At which biaxial strain in the (001) plane does the mean nearest-neighbour distance of CuRh2Sn (Heusler) come to 2.698 Å, within 0.001 Å? This was determined from r2SCAN calculations in VASP. Only the settings 0, +1.2, +2.4 and +3.6 % are accessible in the present set of runs.

A first calculation at +1.2 % results in 2.676 Å. At this stage the result was too low. It is known that stretching a crystal usually moves its atoms apart, so +2.4 % was chosen next, giving 2.686 Å. From a straight line through the two most recent points, the target lies at roughly +3.8 %. At +3.6 %, the closest setting available, we obtain 2.697 Å. The result agrees with the target of 2.698 Å within the tolerance, so the search stopped here.